### In-plane stress of Sr2SnO4 (I4/mmm) as a function of biaxial strain in the (001) plane, and where it meets the target

At what biaxial strain in the (001) plane does the in-plane stress of Sr2SnO4 (I4/mmm) come to 2.2 GPa, within 0.5 GPa? The runs below, done with rigid-ion Morse in LAMMPS 22 Jul 2025, answer this. I should say that runs are possible at -2, -1, +1 and +2 % and at nothing in between.

Starting at -1 %, the result was -2.4 GPa. Up to now the value is too low. It is known that more stretching needs more tensile stress. Following that, the search moves on to +1 %, where the result is 2.2 GPa. This result is close enough to 2.2 GPa, so no further runs are needed. The search took two runs in total.